Which of 12 crystals of space group P4/mmm has a density of 4.464 g/cm³, within 0.200 g/cm³? The density is calculated with PBE+D3(BJ) in VASP, one candidate at a time.

The mean atomic mass, already known, is listed for each candidate:

```
candidate  mean atomic mass (u)
BAs                        42.9
NaTe4                     106.7
NaBi                      116.0
CuO2                       31.8
Al2Cu                      39.2
PN                         22.5
H2SeBr                     40.2
PCS4                       28.5
RbSr2Si4                   53.3
TiAs                       61.4
Br                         79.9
In3As                     104.8
```

Among crystals of space group P4/mmm, a higher mean atomic mass has mostly gone with a higher density in earlier results, and the choice follows this.

First: NaBi, giving 7.081 g/cm³. Above the target, so a lower mean atomic mass is needed: RbSr2Si4, at 53.3 u, gives 2.923 g/cm³. The last two results, joined by a straight line, point to a mean atomic mass near 76.5 u. Br, at 79.9 u, comes nearest and gives 4.424 g/cm³. So this crystal is the one sought.